Question: at which biaxial strain in the (11-20) plane does the mean nearest-neighbour distance of Si3Ge5Sn2 (R3m) reach 2.473 Å, within 0.002 Å? We answer this with PBE calculations in VASP 6.6.1. The list of possible settings is fixed: -2.25, -1.5, -0.75 and 0 %. Runs at other settings are not possible.

The search begins at 0 %, with a result of 2.485 Å. The search stands at a value that is too high. It is known that stretching a crystal usually moves its atoms apart. Following that, the next setting is -1.5 %. It gives 2.461 Å.

From a linear estimate, the target lies at about -0.75 %. We pick -0.75 %, the nearest available setting, and get 2.473 Å. That is close enough to 2.473 Å. We stop after three runs.